The question was which of 10 crystals that contain lithium came to a maximum zone-centre phonon frequency without LO shift of 813 cm⁻¹, within 20 cm⁻¹. Candidates were calculated one after the other with MACE-MPA-0 in MACE 0.3.16. For each candidate the volume per atom had been calculated before. The table gives these values.

| candidate | volume per atom (Å³) |
|---|---|
| Li2NbOsO6 (R-3) | 10.826 |
| LiCuBi2S6 (R3) | 21.721 |
| LiMgHBr2 (P2/m) | 20.675 |
| LiTbSn (half-Heusler) | 24.120 |
| RbLiNb2O6 (R32) | 12.930 |
| LiAlAg2 (P4/mmm) | 16.092 |
| Li2AlRhO4 (P-3m1) | 11.272 |
| LiMgSn (P6_3/mmc) | 22.060 |
| LiMg2InS4 (I-42m) | 23.228 |
| NaLiCu2O4 (P-1) | 11.080 |

Guide for the choice: in earlier results for crystals that contain lithium, those with a larger volume per atom mostly had a lower maximum zone-centre phonon frequency without LO shift.

First candidate: LiCuBi2S6. Its maximum zone-centre phonon frequency without LO shift came out as 328 cm⁻¹.

Result too low. Moved to a smaller volume per atom with RbLiNb2O6 (12.930 Å³): 854 cm⁻¹.

Result too high. Moved to a larger volume per atom with LiAlAg2 (16.092 Å³): 331 cm⁻¹.

The search ended without a match. The results so far and the rule guiding the search indicated that the wanted crystal should have a volume per atom between 12.930 Å³ and 16.092 Å³, but none of the untried candidates fell in that range. The closest result was that of RbLiNb2O6, at 854 cm⁻¹.